# Data for MgZnCd2Te4 (Cm): band gap against thickness of a film with (010) faces

The thickness of a film with (010) faces at which the band gap of MgZnCd2Te4 (Cm) comes to 1.692 eV, within 0.004 eV, is sought. Calculations were performed with PBE in GPAW. No settings other than 4.6, 6.9, 9.2 and 11.5 Å were considered in the calculations.

The value obtained in the first run, at 6.9 Å, is 1.705 eV. The result lies above the target. To find the direction, a second run is performed at 11.5 Å, which yields 1.569 eV. With the target between the values at 6.9 Å and 11.5 Å, 9.2 Å is chosen next, giving 1.694 eV. The deviation from the target is within the tolerance. The search was therefore closed.